At what share of Y replaced by Lu does the density of YPtSb (half-Heusler) reach 10.570 g/cm³, to within 0.100 g/cm³? In this example we answer that question with PBEsol calculations in GPAW 26.7.0. Each calculation has to use one of the settings listed here: 0, 25, 50, 75 and 100 %.

Starting at 75 %, we obtain 11.549 g/cm³. The value is too high, but with only one run we do not yet know which direction to take. A second run at 25 % gives 10.312 g/cm³. With the target bracketed by 25 % and 75 %, the next setting is 50 %, which gives 10.925 g/cm³. Neither 25 % nor 50 % gives a result within the tolerance, even though the target of 10.570 g/cm³ lies between them and they are adjacent settings. The closest result is 10.312 g/cm³, from 25 %. If we join the two results with a straight line, the target is reached at about 36 %.

The table below lists every run described above, in the order in which they were carried out.

```
share replaced (%)	density (g/cm³)
75	11.549
25	10.312
50	10.925
```